# A survey of crystals of the CsCl type for a chosen lattice parameter a

Which of 12 crystals of the CsCl type has a lattice parameter a of 2.826 Å, within 0.040 Å? To find out, the lattice parameter a is calculated for one candidate at a time with PBEsol+D3(BJ) in GPAW. Below, the candidates are listed together with their mean atomic mass, which is already known.

```
candidate	mean atomic mass (u)
TlCl	119.91
AlCu	45.26
TlI	165.64
NbRu	96.99
AlPt	111.03
TiRh	75.39
AlNi	42.84
MnRh	78.92
AlRu	64.03
YCu	76.23
CsI	129.91
AlRh	64.95
```

Earlier results for crystals of the CsCl type show that those with a higher mean atomic mass mostly have a larger lattice parameter a as well. This trend guides the choice of which candidate to try next.

For the first candidate, AlPt, the lattice parameter a is found to be 3.032 Å.

Since the value lies above the target, we turn to a crystal with a lower mean atomic mass, namely NbRu with 96.99 u, and obtain 3.107 Å.

Contrary to the rule of thumb, NbRu takes us further from the target. The mean atomic mass evidently does not decide everything, and we carry on. Because the last value is too high, the next candidate should have a lower mean atomic mass. YCu, at 76.23 u, is chosen and yields 3.370 Å.

With YCu, the value moved away from the target rather than toward it. This shows that the mean atomic mass is not the only factor, and the search goes on. Because the last value is too high, the next candidate should have a lower mean atomic mass. AlNi, at 42.84 u, is chosen and yields 2.838 Å.

AlNi meets the target with 2.838 Å, after four runs in all.